Effect of biaxial strain in the (100) plane on the Fermi velocity of MnFeNi2 (Pmmm)

Calculations with RPBE, performed in GPAW, are used to determine the biaxial strain in the (100) plane at which MnFeNi2 (Pmmm) attains a Fermi velocity of 2.93 ×10⁵ m/s, within 0.02 ×10⁵ m/s. Before these calculations, the structures had been relaxed with PBE. The admissible settings for a run are limited to -2, -1, 0, +1 and +2 %.

The search begins at 0 %, where the result is 3.18 ×10⁵ m/s. Since the value is too high and its dependence on the setting is not yet known, a further run is made at −1 %. It gives 3.08 ×10⁵ m/s. Drawing a straight line through the two latest results gives about −2.5 % for the target. The run is made at −2 %, the nearest available setting, and yields 2.94 ×10⁵ m/s. As this is within the tolerance of the target value, no further runs were made. The search required three runs.

The table below lists each run in the sequence in which it was performed.

| strain (%) | mean Fermi velocity (×10⁵ m/s) |
|---|---|
| 0 | 3.18 |
| −1 | 3.08 |
| −2 | 2.94 |